For Ni3Pt (Cu3Au type), the aim is a mean nearest-neighbour distance of 2.546 Å, within 0.002 Å, and the quantity to be varied is the pressure. The calculations were carried out at the PET-OMat-S level in UPET 0.3.1. Calculations are, however, available only at 0, 2, 4, 6 and 8 GPa, so the answer must be drawn from these settings alone.

We begin at 0 GPa, which gives 2.578 Å. 2 GPa is the setting taken next. The reasoning is straightforward: the value is at present too high, and pressure usually brings the atoms closer together. At 2 GPa the calculation gives 2.569 Å. A linear estimate from the last two points places the target near 7.1 GPa, so the next run is at 8 GPa, the closest setting available. It gives 2.546 Å. With the target met to within the tolerance, nothing further is required.